**Finding the strain along [100] under uniaxial stress at which Zn2CdSe2S (Cm) reaches a target volume per atom**

For Zn2CdSe2S (Cm), the strain along [100] under uniaxial stress is sought at which the volume per atom comes to 23.31 Å³, with a tolerance of 0.01 Å³. Each run is a Stillinger-Weber calculation in LAMMPS. Calculations are available only at -1, -0.5, 0, +0.5 and +1 %.

The initial run is made at 0 % and gives 23.36 Å³. It is known that stretching a crystal usually gives it more volume. Given a result that is too high, the search continued with −0.5 %, which gave 23.31 Å³. This lies within the tolerance, and the search ends after two runs.